# Selecting from crystals that contain zinc on the basis of band gap

Using ABINIT 10.8.3 at the PBEsol level, we calculate the band gap of 8 crystals that contain zinc one at a time until a value of 2.8 eV, within 0.1 eV, is found. For each candidate, the formation energy is already available from earlier calculations and is reported below.

```
candidate     structure  formation energy (eV/atom)
ZnSn4Te4Se          R3m                      -0.279
Zn2Pb2TeSe2S       P3m1                      -0.383
ZnCo2Ge         Heusler                      -0.192
Ti6ZnSn           P-6m2                      -0.231
ScZn2Al3O8         R-3m                      -2.752
ZnIn4CdO8         F-43m                      -1.512
CaZnO2             R-3m                      -2.172
Zn2Al2GaInO8       C2/m                      -2.168
```

The choice of candidates is guided by the observation, from earlier results for crystals that contain zinc, that a higher formation energy tends to coincide with a smaller band gap.

The search starts with ZnSn4Te4Se, yielding 0.0 eV. With the value too low, a lower formation energy is sought, and CaZnO2 (-2.172 eV/atom) is selected. It returns 2.8 eV. As this matches the target within the tolerance, the crystal sought has been found and the search terminates.